The aim is a mean nearest-neighbour distance of 1.9876 Å for MgZnO2 (P-4m2), within 0.0010 Å, by changing the biaxial strain in the (100) plane. Each setting was calculated with PBE, using VASP 6.6.1. One thing to be aware of is that the setting cannot be varied freely. Runs are possible at -1.6, -0.8, 0, +0.8 and +1.6 % and at no other values.

The first run, at 0 %, gives 1.9909 Å. The current result is too high, and stretching a crystal usually moves its atoms apart. Putting those two together, the next setting to try was -1.6 %. It gave 1.9778 Å.

With the target somewhere between -1.6 % and 0 %, the obvious next setting is -0.8 %. The result is 1.9840 Å. Between -0.8 % and 0 % there is no setting left to try, and neither result is within the tolerance of the target. The target, 1.9876 Å, lies between them. The nearest result is that of 0 %, 1.9909 Å, and a linear interpolation puts the crossing at about -0.38 %.